In this part I wanted to find out at which strain along [110] under uniaxial stress the transverse speed of sound of Mg2Si (antifluorite) reaches 4.708 km/s, within 0.002 km/s. To answer this I ran calculations with PBEsol in Quantum ESPRESSO. My calculations are limited to the settings -2.25, -1.5, -0.75 and 0 %.

I started at 0 % and got 4.822 km/s. The starting setting was already at the limit of the range, and the value was too high, so only one direction was left to search. The run with -0.75 % gave 4.709 km/s. Because this result is within the tolerance of the target, I did not need any further runs.